We look for a crystal among 8 crystals of space group Imm2 with an effective hole mass of 1.72 mₑ, to within 0.03 mₑ. Each run covers one candidate, with r2SCAN in the unnamed code.

The band gap of each candidate is known from earlier calculations:

```
candidate   band gap (eV)
TiSiGeSnO8            2.3
Hf2SiSnO8             3.3
ZnCdHgTe3             0.6
K4ZrCO6               3.8
ZrSiGeSnO8            2.8
CdSiO3                2.3
HfSiGeSnO8            2.8
Si2GeSnO8             3.6
```

For crystals of space group Imm2, earlier results link a larger band gap mostly to a larger effective hole mass. The next candidate is chosen accordingly.

1. CdSiO3 comes first and gives 0.87 mₑ.
2. This is too low, so next is a crystal with a larger band gap: Hf2SiSnO8, with 3.3 eV. It gives 1.73 mₑ.

That matches the target of 1.72 mₑ, so this crystal is the one sought. The search ends after two runs.